Among 8 crystals of space group Fmmm that contain selenium, I searched for a lattice parameter a of 6.7356 Å within 0.0100 Å, running PBE in GPAW for one candidate at a time. Candidates with their known mean atomic mass:

| candidate | mean atomic mass (u) |
|---|---|
| Hg2TeSe | 151.9 |
| GaInTeSe | 97.8 |
| Cs2Ni3Se4 | 84.2 |
| Al2TeSe | 65.1 |
| Ga2TeSe | 86.5 |
| GaTlTeSe | 120.2 |
| Cs2Pd3Se4 | 100.1 |
| GaAgTeSe | 96.0 |

For crystals of space group Fmmm that contain selenium, previous results show a trend: higher mean atomic mass, mostly larger lattice parameter a. The choice of candidates follows it.

1. I started with GaInTeSe. Result: 6.6335 Å.
2. Below target, so the next candidate has a higher mean atomic mass: Cs2Pd3Se4 at 100.1 u. It gives 6.6466 Å.
3. That is below target. Next is GaTlTeSe, with a higher mean atomic mass of 120.2 u. Result: 6.7408 Å.

That is close enough to 6.7356 Å to be within the tolerance, so this crystal is the one sought.